Searching crystals that contain selenium for a given density

Using CP2K with PBE+D3(BJ), the density is calculated for one of 9 crystals that contain selenium after another, until one comes within 0.090 g/cm³ of 5.656 g/cm³.

Each candidate's mean atomic mass is already available, as listed here.

| candidate | structure | mean atomic mass (u) |
|---|---|---|
| Zn5Te2Se3 | Imm2 | 81.9 |
| CdHgTeSe | R3m | 129.9 |
| GaBiTeSe2 | R3m | 112.8 |
| Zn3Te2Se | P3m1 | 88.4 |
| Sr2TeSe | P4/mmm | 95.5 |
| In2CdSe4 | I-42m | 94.0 |
| CuAgAs2Se2 | Pmn2_1 | 79.9 |
| GeSe2 | C2/c | 76.9 |
| HgPb3Se4 | Pm | 142.3 |

The choice here is guided by earlier results for crystals that contain selenium, where a higher mean atomic mass has mostly come with a higher density.

1. The first crystal calculated is GaBiTeSe2. Its density is 6.973 g/cm³.
2. Too high. Moving to a lower mean atomic mass, the next choice is CuAgAs2Se2 (79.9 u), which yields 5.676 g/cm³.

So this is the crystal in question, and the search stops after two runs.